At which strain along [001] under uniaxial stress does BP (zinc blende) attain a maximum zone-centre phonon frequency without LO shift of 817.7 cm⁻¹, to within 0.7 cm⁻¹? This was determined from PET-MAD-S 1.6 calculations performed with UPET. Calculations are available only at the following settings: -2.4, -1.6, -0.8 and 0 %.

An initial calculation at -1.6 % yields 813.5 cm⁻¹. As the result lies below the target and a single run does not indicate which way to proceed, we tried -2.4 %, which gives 817.8 cm⁻¹. The tolerance is thus satisfied, and the search terminates after two runs. Interpolation between the calculated points places the exact value of 817.7 cm⁻¹ near -2.381 %.